In-plane stress of MgO (rock salt) as a function of biaxial strain in the (001) plane

For MgO (rock salt), the biaxial strain in the (001) plane is to be found at which the in-plane stress equals −3.033 GPa to within 0.600 GPa. The question is answered by calculations with PBEsol, using SIESTA 5.4.2. No settings other than -1.6, -0.8, +0.8 and +1.6 % were considered in the calculations.

The search is started at +0.8 %, where 2.504 GPa is obtained.
The next run used −0.8 %, which gave −2.981 GPa. This setting was chosen on the side indicated by physics, since more stretching needs more tensile stress and the preceding value was too high.
This value lies within the tolerance, so the search was concluded after two runs.